The search looked for an elastic constant C33 of 185.8 GPa, within 10.0 GPa, among 15 crystals that contain aluminium. Each candidate was calculated in turn in UPET at the PET-OMat-S level.

Values of formation energy from earlier calculations were available for all candidates and are given below.

| candidate | structure | formation energy (eV/atom) |
|---|---|---|
| Al2GaSb3 | P3m1 | -0.1441 |
| Al3AgPtRh | P4mm | -0.6877 |
| Al2Ru | I4/mmm | -0.6764 |
| AlGaInAs3 | P6_3mc | -0.3189 |
| GaAlP2 | R3m | -0.5241 |
| AlGa2InSb4 | P-4m2 | -0.1238 |
| HfNbAlN3 | P3m1 | -1.2752 |
| Al2InBi3 | P3m1 | 0.0933 |
| Al6Co2NiIr3 | P-3m1 | -0.7820 |
| Al5InP6 | P3m1 | -0.5430 |
| Al3GaInP5 | R3m | -0.4875 |
| Ti3Al2Mo | P-3m1 | -0.3584 |
| TiNbAl2Ni4 | P4/mmm | -0.5324 |
| Lu2AlAs3 | P-6m2 | -0.8609 |
| TiNbAl2 | I4/mmm | -0.3917 |

Earlier results for crystals that contain aluminium showed that those with a higher formation energy mostly had a lower elastic constant C33, and this guided the choice of candidates.

The calculation for HfNbAlN3, the starting candidate, gave 432.6 GPa.

The result was too high, so a crystal with a higher formation energy was taken next: TiNbAl2, whose formation energy is -0.3917 eV/atom. It gave 184.1 GPa.

This was the crystal sought, and the search ended after two runs.